**Finding the strain along [1-100] under uniaxial stress at which Zn2Cd3Se2S3 (R3m) reaches a target band gap**

The goal is to find the strain along [1-100] under uniaxial stress that brings the band gap of Zn2Cd3Se2S3 (R3m) to 0.894 eV, with a tolerance of 0.007 eV. Each run is a PBEsol calculation in VASP. In this exercise, calculations are limited to -4.5, -3, -1.5 and 0 %.

Our first run is at 0 %. The result is 1.042 eV. With −1.5 %, the next run gives 0.997 eV. This is the only direction left, because the first run used the last setting at one end of the range and its value was too high.

A straight line through the last two runs reaches the target at about −4.9 %. The nearest available setting is −4.5 %, which gives 0.898 eV. That is close enough to the target of 0.894 eV, and we stop after three runs.

The table below lists all the runs described above, in the order in which they were made.

```json
[
  {"strain (%)": 0, "band gap (eV)": 1.042},
  {"strain (%)": -1.5, "band gap (eV)": 0.997},
  {"strain (%)": -4.5, "band gap (eV)": 0.898}
]
```